The runs below search 8 crystals of space group P-4m2 that contain carbon for one with a density of 6.0 g/cm³, within 0.1 g/cm³. Candidates are taken in turn, and each is calculated with PBE in the unnamed code.

Each candidate's mean atomic mass was already known, and these values are collected below.

| candidate | mean atomic mass (u) |
|---|---|
| Si3C | 24.07 |
| ZnSb2C | 80.23 |
| Zr2Si2C | 50.13 |
| AlMo3C | 65.37 |
| Si5C3 | 22.06 |
| SiC3 | 16.03 |
| Nb3Te2HC4 | 58.30 |
| C | 12.01 |

Since earlier results for crystals of space group P-4m2 that contain carbon show that those with a higher mean atomic mass mostly also have a higher density, the mean atomic mass served as a guide in choosing the next candidate. The first candidate is Si5C3, which gives 3.0 g/cm³. Being below the target, this calls for a higher mean atomic mass. The next candidate is therefore AlMo3C, whose mean atomic mass of 65.37 u leads to 7.6 g/cm³. From a straight line through the previous two points, the target should correspond to a mean atomic mass of about 50.31 u. The candidate nearest to this is Zr2Si2C, with 50.13 u, which gives 5.5 g/cm³. A straight line through the last two results puts the target at a mean atomic mass of about 53.76 u. Of the candidates left, Nb3Te2HC4 comes closest, with 58.30 u, and gives 5.9 g/cm³. With this the search ended, since this crystal meets the target of 6.0 g/cm³, after four runs in total.